The question here is which biaxial strain in the (001) plane gives Y2Sc3N5 (C2/m) a strain normal to the plane of -0.33 %, within 0.08 %. I calculated it with PBEsol in VASP. Runs are possible at -1.5, -0.75, +0.75 and +1.5 % and at no other settings.

I began with -1.5 % and got 0.80 %. The result so far is too high. Since a crystal that is stretched in a plane usually gets thinner across it, I moved to -0.75 %, which gives 0.39 %. A straight line through the last two runs reaches the target at about +0.57 %. The nearest setting available is +0.75 %, which gives -0.37 %. This lies within the tolerance, which ends the search after three runs.

For reference, I have collected all of these runs below in the order I ran them.

```
strain (%)	normal strain (%)
-1.5	0.80
-0.75	0.39
0.75	-0.37
```